### Candidates for a given isotopically pure lattice thermal conductivity at 300 K among crystals of space group Imm2

It is to be found which of 12 crystals of space group Imm2 reaches an isotopically pure lattice thermal conductivity at 300 K of 47 W/(m K) to within 2 W/(m K). For this, PBEsol calculations in the unnamed plane-wave code are run on one candidate at a time. Each candidate is listed below with its mean atomic mass, which was known beforehand.

```
candidate   mean atomic mass (u)
Ga3Sb2As                      88
Hg3Te2Se                     156
MgCd2Te3                     105
Ga2InP3                       58
Cu2GeSe3                      73
BeHg2S3                       84
AlGaInSb3                     96
ZnCdHgTe3                    127
SiGe5                         65
Cu2GeS3                       49
GaIn4Sb2P3                    87
Ga2In3N5                      55
```

Earlier results for crystals of space group Imm2 show that those with a higher mean atomic mass mostly have a lower isotopically pure lattice thermal conductivity at 300 K. This trend is used to guide the choice of candidates.

A first calculation was made for SiGe5, giving 43 W/(m K).

Since the result was too low, Ga2InP3 was chosen next for its lower mean atomic mass of 58 u. A value of 46 W/(m K) was obtained.

The result matches the target, 47 W/(m K), and this crystal is accepted. The search is completed after two runs.